Calculations with SevenNet-0+D3(BJ) in SevenNet, made for one candidate at a time, are used to identify which of 9 crystals of space group Cmcm has a mean nearest-neighbour distance of 1.8987 Å, within 0.0200 Å. Known values of the mean atomic mass for all candidates appear in the table below.

| candidate | mean atomic mass (u) |
|---|---|
| MgTi2O5 | 25 |
| LiBF4 | 16 |
| AgBF4 | 32 |
| K2SiO3 | 26 |
| Li4GeO4 | 18 |
| RbKNiO2 | 43 |
| LaY2NbO7 | 47 |
| MgHf2O5 | 58 |
| MgZr2O5 | 36 |

Earlier results for crystals of space group Cmcm show that those with a higher mean atomic mass mostly have a larger mean nearest-neighbour distance, and this guides the choice.

For the first candidate, RbKNiO2, the mean nearest-neighbour distance comes out as 2.1424 Å.

Since the result exceeds the target, the next candidate is K2SiO3, with a lower mean atomic mass of 26 u. Its result is 2.0452 Å.

This is too high, so a crystal with a lower mean atomic mass comes next: LiBF4, whose mean atomic mass is 16 u. It gives 1.5075 Å.

Joining the last two results by a straight line gives a mean atomic mass of roughly 23 u for the target. With a mean atomic mass of 25 u, MgTi2O5 is the closest of those left, and its result is 1.8899 Å.

With this value inside the tolerance, the search is complete after four runs.